Problem: at which biaxial strain in the (100) plane does the band gap of Sc3AlGa2N6 (Cm) reach 2.673 eV, to within 0.010 eV? We answer this with r2SCAN calculations in the unnamed plane-wave code. Each crystal structure was first relaxed with PBE, and the calculations started from these geometries. Keep in mind that calculations are available only at -0.8, 0, +0.8 and +1.6 %, so the answer has to be one of these settings.

We start at 0 % and obtain 2.857 eV. The value is above the target. With only one point we cannot yet tell the direction, so we try +1.6 %, which gives 2.674 eV. The target is met within the tolerance, and the search is complete.